We look for the biaxial strain in the (110) plane at which LiCl (rock salt) has a volume per atom of 17.043 Å³. A deviation of up to 0.050 Å³ is accepted. Each run is an r2SCAN calculation with VASP. Runs are only possible at -2, -1, 0, +1 and +2 %.

We start at +1 %. The result is 16.922 Å³. So far the result is too low. From physics, stretching a crystal usually gives it more volume. The next setting is chosen on the side this points to. +2 % gives 17.181 Å³. +1 % and +2 % are neighbours among the available settings. Their results bracket the target of 17.043 Å³. Neither result is close enough. The better of the two is +1 %, which gives 16.922 Å³. On a straight line between them, the target would sit at about +1.5 %.